ReMo3S8 (single layer): film height controlled by biaxial strain in its plane

We sought the biaxial strain in its plane at which the film height of ReMo3S8 (single layer) reaches 3.08 Å within 0.01 Å, using PBE calculations in VASP. Calculations are available only at the following settings: -1, 0, +1 and +2 %.

An initial calculation at -1 % yields 3.16 Å.

The first run used the extreme setting and returned a value that was too high. This left settings on a single side of it, of which 0 % was tried next. The result was 3.13 Å.

From a linear estimate based on the last two runs, the target should be reached near +1.7 %. The run at +2 %, the nearest available setting, gives 3.06 Å.

Drawing a straight line through the two most recent runs gives an estimate of about +1.4 %. The nearest setting available is +1 %, which yields 3.08 Å.

The result is within the tolerance, so no further runs were required.